The question is at which biaxial strain in the (001) plane the density of Ta2NbCN2 (Imm2) reaches 11.9 g/cm³, within 0.1 g/cm³. Calculations with PET-OMat-S in UPET 0.3.1 answer it. Calculations are available only at -2, -1, 0, +1 and +2 %, so the answer must be chosen from these settings.

At 0 %, the starting point, the result is 11.6 g/cm³. The value so far is too low. Since stretching a crystal usually lowers its density, the next run uses −1 %, which gives 11.7 g/cm³.

A linear estimate from the last two results puts the target at about −3.0 %, so the run is made at −2 %, the closest setting available, and gives 11.9 g/cm³. This meets the target of 11.9 g/cm³ within the tolerance, and no further runs are needed.